**Share of Nb replaced by V needed to reach a target mean nearest-neighbour distance in Nb6CoRh (Pm-3)**

At which share of Nb replaced by V does the mean nearest-neighbour distance of Nb6CoRh (Pm-3) reach 2.412 Å, within 0.010 Å? This is answered here by calculations with r2SCAN in the unnamed plane-wave code. Keep in mind that runs exist only for 0, 16.7, 50, 83.3 and 100 %, so the answer must be one of these settings.

We begin at 50 %, where the calculation gives 2.496 Å.

Since the result is too high and a single run gives no direction, the next calculation is at 83.3 %. The result is 2.418 Å. Since this lies within the tolerance, the search is finished.